The question was which of these 11 crystals that contain gallium reaches an effective electron mass of 0.213 mₑ, give or take 0.007 mₑ. I worked through them one by one with r2SCAN in GPAW 26.7.0.

The table below lists the band gap of each candidate, which I took from earlier calculations.

| candidate | band gap (eV) |
|---|---|
| AlGa2SbAs2 (Cm) | 1.054 |
| GaN (wurtzite) | 2.323 |
| NaGa2AgSe4 (I-4) | 1.508 |
| GaCuSeS (Pmm2) | 0.495 |
| AlGa5N6 (P31m) | 2.726 |
| AlGa2N3 (P6_3mc) | 2.983 |
| Al2GaSb3 (Imm2) | 1.088 |
| Ga2Se3 (Cc) | 1.622 |
| NaGaS2 (I-42d) | 3.238 |
| Ga4As3P (Cm) | 1.240 |
| Ga2CdS4 (Ama2) | 1.407 |

From what we already know about crystals that contain gallium, a larger effective electron mass usually comes with a larger band gap. That guided the next pick. First up was AlGa2SbAs2, at 0.075 mₑ. That was too low. I tried AlGa2N3 next, with a band gap of 2.983 eV, which is larger, and found 0.222 mₑ. A linear estimate from the two latest results gives a band gap near 2.865 eV. I picked AlGa5N6, whose band gap of 2.726 eV is closest, and found 0.208 mₑ. That makes this the crystal I was after, matching 0.213 mₑ closely enough.